## A crystal with the wanted formation energy among crystals that contain lithium

This entry follows a search through 12 crystals that contain lithium for a formation energy of −1.018 eV/atom, within 0.100 eV/atom. Each candidate is calculated in turn with PBEsol, using VASP.

Earlier calculations give the mean nearest-neighbour distance of each candidate, listed below.

```
candidate	structure	mean nearest-neighbour distance (Å)
Li2ZrTi	Imma	2.89
LiInSn	P6_3/mmc	2.99
LiBTeO	Pmm2	1.92
Li4TaAlO6	Amm2	1.87
LiNO2	Imm2	1.50
KLiMn3O6	C2	1.98
Li4YVO6	C2	1.97
Li2AlInS4	I-4	2.33
Li4Mn3NiO8	R-3m	1.98
LiAuIr	Imma	2.68
Li3NbTe3Se	R3m	2.54
LiZnGa2	P2/m	2.66
```

In earlier results for crystals that contain lithium, the ones with a larger mean nearest-neighbour distance have mostly had a higher formation energy too. We use this to pick the next candidate.

The first candidate is Li4YVO6, with a formation energy of −2.525 eV/atom.

That is too low, so next comes a crystal with a larger mean nearest-neighbour distance: LiAuIr, at 2.68 Å. It gives 0.003 eV/atom.

From the last two results, a straight line suggests a mean nearest-neighbour distance of roughly 2.39 Å. We try Li2AlInS4 (2.33 Å), the nearest remaining, and get −1.116 eV/atom.

This is the crystal the search was after, found after three runs.